### Finding the strain along [001] under uniaxial stress that gives Al4As3PO16 (I-4) a target minimum direct gap

Using PBE+D3 in GPAW, we looked for the strain along [001] under uniaxial stress at which the minimum direct gap of Al4As3PO16 (I-4) equals 4.519 eV to within 0.006 eV. The crystal structures used here had been relaxed beforehand with PBE. The settings open to us are -3, -1.5, 0, +1.5 and +3 %, and no runs are possible in between.

Starting from 0 %, the result is 4.472 eV.

Since the value is too low and one point alone gives no direction, we try +1.5 % next, which yields 4.439 eV.

The linear estimate from the last two runs is about -2.1 %. The closest setting we can use is -1.5 %, which yields 4.498 eV.

From a straight line through the previous two points, the target should lie at roughly -2.6 %. Running at the nearest setting, -3 %, gives 4.518 eV.

With that, the result sits within the tolerance of the target, and the search closes after four runs.

Below, each run mentioned in the text appears once, in the same order as it was made.

| strain (%) | minimum direct gap (eV) |
|---|---|
| 0 | 4.472 |
| 1.5 | 4.439 |
| -1.5 | 4.498 |
| -3 | 4.518 |